This search looked for the pressure that gave Ni (fcc) a volume per atom of 10.088 Å³, within 0.030 Å³. The volume per atom was calculated with PBEsol, using SIESTA 5.4.2. Calculations could be done only for the settings 0, 3, 6 and 12 GPa, and no values between or beyond these were available.

The first setting tried was 0 GPa, and the result was 10.439 Å³. At this point the value was too high. From physics, pressure lowers the volume per atom. Following this, 6 GPa was run next and gave 10.078 Å³.

As this was close enough to 10.088 Å³, the search was finished. By interpolating between the runs, I estimated that exactly 10.088 Å³ would be reached at about 5.83 GPa.